For TiV2WSi4 (Pmm2), I want the biaxial strain in the (100) plane that puts the density at 6.858 g/cm³, within 0.005 g/cm³. The runs use PBEsol in VASP 6.6.1. I can give results for -2.25, -1.5, -0.75 and 0 % only, since these are the settings at which runs are possible.

Starting at 0 %, I get 6.785 g/cm³. The value so far is too low. Since stretching a crystal usually lowers its density, I moved to -1.5 %, which gave 6.859 g/cm³. This is within the tolerance, so I stopped after two runs.